This search looks for the pressure that brings the band gap of SnS2 (P6_3mc) to 0.961 eV (tolerance 0.030 eV). Calculations use r2SCAN+rVV10 in VASP 6.6.1. The available settings are limited to 0, 2, 4, 6 and 8 GPa, and the answer must be sought among these.

Starting point 0 GPa, result 1.565 eV.

Since the first run already used an extreme setting and its value was too high, the search can only move one way. 4 GPa is next and gives 1.176 eV.

The linear estimate says about 6.2 GPa. We ran the nearest available setting, 6 GPa, and got 1.069 eV.

From a straight line through the two latest results, the target should be near 8.0 GPa. At 8 GPa, the closest option, the result is 0.979 eV.

That matches 0.961 eV within the tolerance. Search finished.